For NbSnS4 (P2/m), the strain along [010] under uniaxial stress is sought that gives a volume per atom of 20.718 Å³, with a tolerance of 0.010 Å³. All runs use PBE+D3(BJ) in GPAW. The available settings are limited to -2.25, -1.5, -0.75 and 0 %, and each run uses one of these.

An initial run at -0.75 % returns 20.893 Å³.

The current result is too high. It is known that stretching a crystal usually gives it more volume, so the search moves to -1.5 %, where the value is 20.806 Å³.

The last two runs, joined by a straight line, place the target at about -2.26 %. At -2.25 %, the nearest setting available, the result is 20.719 Å³.

This meets the target of 20.718 Å³ within the tolerance, and the search stops here.